At what thickness of a film with (010) faces is the minimum direct gap of MgSiN2 (Pna2_1) equal to 4.51 eV, within 0.01 eV? We settle this with HSE06@PBE calculations in GPAW 26.7.0. For the structures, we relied on a prior relaxation with PBE. In this set of calculations, runs are possible at 6.5, 9.7, 13 and 16.2 Å and nowhere in between.

The first run, at 9.7 Å, gives 4.39 eV.

That is too low, and one run cannot tell us which way to go, so we try 16.2 Å next. It gives 4.51 eV.

That is within the tolerance, so the search ends here after two runs.